The question is which of 13 films with (010) faces reaches an ionisation energy of 6.17 eV, with a tolerance of 0.08 eV. rev-vdW-DF2 calculations in CP2K test one candidate at a time. The structures used here had earlier been relaxed with r2SCAN. The following values of band gap for the candidates come from earlier calculations.

\begin{tabular}{lrrr}
\hline
candidate & crystal structure & film & band gap (eV) \\
\hline
GaIn2AsP2(010) & Imm2 & 18.4 Å & 0.644 \\
RuPSe(010) & P2\_1/c & 5.9 Å & 0.224 \\
Sr3As4(010) & Fdd2 & 13.3 Å & 0.659 \\
LiInSe2(010) & Pna2\_1 & 8.4 Å & 1.840 \\
Y2Si2O7(010) & P2\_1/c & 5.4 Å & 3.560 \\
Al4GaSb5(010) & Imm2 & 10.9 Å & 0.618 \\
BaTiAg2S4(010) & I222 & 3.5 Å & 1.592 \\
TaTlS3(010) & Pnma & 6.9 Å & 2.033 \\
MgSiN2(010) & Pna2\_1 & 12.9 Å & 2.953 \\
Sc3In2N5(010) & Immm & 6.8 Å & 1.237 \\
AlGa3PN3(010) & Cm & 8.3 Å & 1.186 \\
ScAl5N6(010) & C2/m & 13.2 Å & 0.989 \\
Al2GaAsP2(010) & Imm2 & 5.9 Å & 0.434 \\
\hline
\end{tabular}

For films with (010) faces, earlier results show that the ionisation energy is mostly higher when the band gap is larger, so the next candidate is chosen with that in mind.

The search starts with Al2GaAsP2(010), which gives 5.63 eV.

That lies below the target. Choosing a larger band gap leads to AlGa3PN3(010), at 1.186 eV, which gives 5.25 eV.

Against expectation, the value for AlGa3PN3(010) moves off target. Other factors besides band gap play a part, and the search goes on. Since the value is too low, TaTlS3(010) follows, with its larger band gap of 2.033 eV. The result is 6.17 eV.

Its result matches the target of 6.17 eV within the tolerance, and the search stops after three runs.